Which of 12 crystals that contain lead has an effective hole mass of 0.19 mₑ, within 0.04 mₑ? The effective hole mass is calculated with r2SCAN in VASP 6.6.1, one candidate at a time. All structures were relaxed with PBEsol before these calculations.

The band gap of each candidate is known from earlier calculations and is listed below.

| candidate | band gap (eV) |
|---|---|
| WMoPb2O8 (I-4) | 3.02 |
| Pb2SbAs3O12 (P312) | 2.40 |
| CaPbO2 (Pmma) | 1.74 |
| Cd2Pb3SeS4 (R3m) | 0.86 |
| TiSnPb2O6 (R3m) | 2.97 |
| Ba3Ta2PbO9 (P-3m1) | 2.90 |
| SiPb2Se4 (P2_1/c) | 1.83 |
| Si20Ge2SnPb (P1) | 0.34 |
| Y2SnPbO6 (R32) | 1.42 |
| ZrPb4O6 (R-3c) | 1.79 |
| Ta2PbO6 (P-31m) | 3.01 |
| CdPbTeSe (P3m1) | 0.93 |

Earlier results for crystals that contain lead show that a larger band gap mostly comes with a larger effective hole mass. This trend guides the choice of candidates.

For CdPbTeSe, the first candidate, the effective hole mass comes out as 0.52 mₑ. With the result too high, the search turns to a smaller band gap. Si20Ge2SnPb, with 0.34 eV, gives 0.20 mₑ. This matches the target within the tolerance, so this crystal is the one sought.